### A target mean nearest-neighbour distance among crystals that contain lead

We seek, among 9 crystals that contain lead, a crystal whose mean nearest-neighbour distance equals 2.933 Å to within 0.030 Å. Each candidate is computed in turn with PBE in VASP. Below, the candidates are listed with their known mean atomic mass.

| candidate | structure | mean atomic mass (u) |
|---|---|---|
| Cs2ZnPbBr6 | I4/m | 101.78 |
| Cs2HgPbF6 | P4/mmm | 78.76 |
| Si2Ge4SnPb | I-4 | 84.07 |
| Sc2SnPbO6 | R3 | 51.18 |
| Li4PbSe2I2 | P4/mmm | 71.86 |
| GaPb2BiO6 | Fm-3m | 78.91 |
| Pb6Te5O | C2/m | 158.10 |
| GePbO2 | Cmc2_1 | 77.96 |
| Li2InPb | I4/mmm | 83.97 |

Among crystals that contain lead, a higher mean atomic mass has mostly gone with a larger mean nearest-neighbour distance in earlier results. The choice of candidates follows this trend. The first candidate, Si2Ge4SnPb, gives a mean nearest-neighbour distance of 2.507 Å. Next is Cs2ZnPbBr6, whose mean atomic mass of 101.78 u is higher. Its result is 2.930 Å. With this, the crystal sought is found after two runs.